**Tuning the band gap of GaIn3TeSe3 (P3m1) by strain along [0001] under uniaxial stress**

Target: a band gap of 0.187 eV (within 0.010 eV) for GaIn3TeSe3 (P3m1). The strain along [0001] under uniaxial stress is varied and each setting is calculated with PBEsol+D3(BJ) in GPAW 26.7.0. The crystal structures were relaxed beforehand with PBE+D3(BJ). The answer is limited to the computed settings, which are -1, 0, +1 and +2 %.

The first run, at +1 %, gives 0.327 eV. Above target, direction unknown: a run at +2 % gives 0.394 eV. Drawing a straight line through the last two runs puts the target near −1.1 %. The closest available setting is −1 %, which gives 0.193 eV. The result meets the target of 0.187 eV within the tolerance. The search is complete.